Target elastic constant C12 in crystals that contain nitrogen

The aim is to find which of 10 crystals that contain nitrogen has an elastic constant C12 of 158.44 GPa, within 5.00 GPa. The elastic constant C12 is calculated for one candidate at a time with SevenNet-0+D3(BJ) in SevenNet.

Earlier calculations give the mean nearest-neighbour distance for every candidate, as shown in the following table.

```
candidate	structure	mean nearest-neighbour distance (Å)
GaInN2	P3m1	2.0038
ZrSi5N8	F-43m	1.8634
Ga5In2N7	I-4m2	1.9931
ScAl2GaN4	P-42m	1.9383
Ca2HN	P-3m1	2.4577
NbSbN2Cl2	R3m	2.3232
YSc3Al4In4N12	P3m1	2.1720
YAl2GaN4	P-42m	1.9782
SrTaNO2	P4mm	2.1209
SrZnNF	P4/nmm	2.2816
```

The candidates are crystals that contain nitrogen. For such crystals that contain nitrogen, earlier results link a larger mean nearest-neighbour distance with a lower elastic constant C12 in most cases. The choice relies on this link.

1. The first calculation, for YSc3Al4In4N12, yields an elastic constant C12 of 138.85 GPa.
2. Since the value is below the target, a crystal with a smaller mean nearest-neighbour distance is chosen next. This is SrTaNO2 (2.1209 Å), which gives 97.74 GPa.
3. Against the trend, SrTaNO2 moves the result away from the target. The search continues, with mean nearest-neighbour distance treated as a guide rather than a rule. Since the value is below the target, a crystal with a smaller mean nearest-neighbour distance is chosen next. This is ScAl2GaN4 (1.9383 Å), which gives 155.05 GPa.

With this result the target of 158.44 GPa is met, and the search stops after three runs.